This entry documents a search among 11 crystals that contain tellurium for an effective electron mass of 0.080 mₑ (tolerance 0.010 mₑ), evaluating candidates individually with TPSS in VASP. All calculations start from structures previously relaxed with PBEsol.

For reference, the minimum direct gaps of the candidates, taken from earlier calculations, are as follows.

```
candidate	minimum direct gap (eV)
Zn10TeSe8S (Cm)	1.189
GeTeO4 (Cmmm)	1.701
Cd4Te3Se (R3m)	0.601
Mg3Cd2Te2Se3 (R3m)	0.779
Mg6Zn2Te7Se (Imm2)	0.756
Cd5Te4Se (R3m)	0.643
Zn4Te3Se (R3m)	0.892
Pb4Te3Se (R3m)	1.015
ZnCdTe2 (P3m1)	1.030
SnTeO4 (Cmmm)	1.859
Mg4Te3Se (R3m)	2.244
```

Earlier results for crystals that contain tellurium show that those with a larger minimum direct gap mostly have a larger effective electron mass. This guides the choice of the next candidate. Calculated first, GeTeO4 has an effective electron mass of 0.842 mₑ. As the result exceeds the target, the next candidate should have a smaller minimum direct gap. Cd4Te3Se, with 0.601 eV, yields 0.076 mₑ. The search therefore ends with this crystal, having required two runs in total.